This memo describes a search for the biaxial strain in the (110) plane at which SiGe (zinc blende) has a density of 3.832 g/cm³, with a tolerance of 0.010 g/cm³. The calculations use PET-MAD-S 1.6 in UPET. Calculations are available only at the following settings: 0, +1.2, +2.4 and +3.6 %.

The search begins at 0 %, which gives 3.908 g/cm³. At this stage the result is too high. It is known that stretching a crystal usually lowers its density. The search therefore moves to +2.4 %, where the value is 3.770 g/cm³. A straight line through the last two runs reaches the target at about +1.3 %. The nearest available setting is +1.2 %, which gives 3.838 g/cm³. The result agrees with the target of 3.832 g/cm³ within the tolerance, so no further runs are needed.